The target is a volume per atom of 27.985 Å³ for Al3Sb2As (P-4m2), within 0.010 Å³, and the setting to be found is the strain along [001] under uniaxial stress. All runs use PBE in VASP 6.6.1. Runs are possible at 0, +0.75, +1.5 and +2.25 % and at no other setting.

A first run at 0 % gives 27.905 Å³. So far the result is too low. It is known that stretching a crystal usually gives it more volume, and this points to +0.75 % as the next setting. That run gives 27.982 Å³. The value falls within the tolerance of the target, which completes the search in two runs.